### Finding the biaxial strain in the (0001) plane at which TaS2 (R3m) reaches a given Fermi velocity

The target is a Fermi velocity of 3.25 ×10⁵ m/s for TaS2 (R3m), within 0.02 ×10⁵ m/s, and the setting to find is the biaxial strain in the (0001) plane. The runs used HSEsol in the unnamed code. These values rest on structures relaxed with r2SCAN+D3(BJ). Settings other than -2, -1, 0, +1 and +2 % cannot be run.

I started at 0 %, which gives 3.33 ×10⁵ m/s. Too high. One point does not tell which way to move, so the next run is at +1 % and gives 3.24 ×10⁵ m/s. That is within the tolerance of the target, so the search ends here. By interpolation, the exact target of 3.25 ×10⁵ m/s lies at about +0.89 %.